Which strain along [0001] under uniaxial stress brings the density of NaSbTe2 (R-3m) to 5.28 g/cm³, give or take 0.01 g/cm³? Runs with PBE+D3(BJ) in CP2K 2026.2 settle it. The available runs cover 0, +1.2, +2.4 and +3.6 % and nothing in between.

We start at 0 % and obtain 5.38 g/cm³.

So far the result is too high, and stretching a crystal usually lowers its density. That points the search toward +1.2 %, where the value becomes 5.35 g/cm³.

A straight line through the last two runs reaches the target at about +4.0 %. The nearest available setting is +3.6 %, which gives 5.28 g/cm³.

This lies close enough to the target to end the search.